# Searching crystals that contain gallium for a desired band gap

The question here is which of 12 crystals that contain gallium has a band gap of 1.258 eV to within 0.090 eV. We calculate the band gap candidate by candidate with HSE06, using the unnamed code. Structural relaxation was carried out separately, with PBEsol, ahead of these calculations. Below, the candidates are listed together with their known mean atomic mass.

| candidate | mean atomic mass (u) |
|---|---|
| Sc5GaN6 (P-6m2) | 31.55 |
| Ga5AsP4 (R3m) | 54.74 |
| Ga2BiSb (R3m) | 117.55 |
| AlGaO3 (Cm) | 28.94 |
| Ga2HgSe2 (R-3m) | 99.60 |
| Ga2In4Sb5N (P3m1) | 101.79 |
| Ga4SbAsP2 (R3m) | 67.19 |
| AlGa2InP4 (P-4m2) | 50.64 |
| Y5GaN6 (P-6m2) | 49.86 |
| GaIn3Sb3N (Pm) | 99.18 |
| Sc3GaP4 (Cm) | 41.06 |
| Sc4AlGaN6 (C2/m) | 30.05 |

Earlier work on crystals that contain gallium shows that their mean atomic mass and band gap mostly move in opposite directions: a higher mean atomic mass tends to mean a smaller band gap. This informs our choice.

We begin with Sc3GaP4, whose band gap comes out at 2.097 eV. Being above the target, this calls for a candidate with a higher mean atomic mass. Ga5AsP4, at 54.74 u, gives 2.014 eV. This is too high, so we turn to a crystal with a higher mean atomic mass: Ga4SbAsP2, whose mean atomic mass is 67.19 u. It gives 0.419 eV. In short, the search comes up empty. Judging by the results so far and the rule we followed, the wanted crystal should have a mean atomic mass between 54.74 u and 67.19 u, but the candidates not yet computed all lie outside this range. The closest value we obtained was 2.014 eV, for Ga5AsP4.